The maximum gap near the Fermi level of point defects in crystals that contain zirconium: a screening study

This search looks among 9 point defects in crystals that contain zirconium for a maximum gap near the Fermi level of 0.57 eV within 0.05 eV. Candidates are taken one by one, and each is calculated with PBE+D3(BJ) in the unnamed code.

The distance to the site's neighbours of each candidate is known from earlier calculations and is listed in the table below.

```
candidate    crystal structure                                                               defect  mean distance to neighbours (Å)
ZrHf3Se3S5                  Cm                                           Sc-doped, cell of 24 atoms                            2.600
ZrHfSe2S2                 P3m1                   11.1% In, +2.4% biaxial strain in the (0001) plane                            2.720
Zr3Se4S2                    R3                                           Sb-doped, cell of 36 atoms                            2.899
ZrSeS                     P3m1                                           Cl-doped, cell of 27 atoms                            2.696
Zr2Sn2Se5S3                 Cm                                           Br-doped, cell of 24 atoms                            2.882
ZrPCl                     P3m1  S-doped, +2.4% biaxial strain in the (0001) plane, cell of 27 atoms                            2.588
ZrHfBr8                     P2                                           Se-doped, cell of 40 atoms                            2.508
ZrSnSe4                  P-3m1                                                             11.1% In                            2.780
ZrHfS4                   P-3m1                                           Nb-doped, cell of 54 atoms                            2.484
```

We can use a trend from earlier results for point defects in crystals that contain zirconium: those with a larger distance to the site's neighbours mostly show a smaller maximum gap near the Fermi level.

1. ZrSnSe4 with 11.1% In is the first candidate. Its result is 0.20 eV.
2. Since the result is below the target, the next candidate should have a smaller distance to the site's neighbours. We choose Cl-doped ZrSeS (2.696 Å), which gives 0.55 eV.

This matches the target of 0.57 eV within the tolerance, so this crystal is the one we were looking for, found after two runs.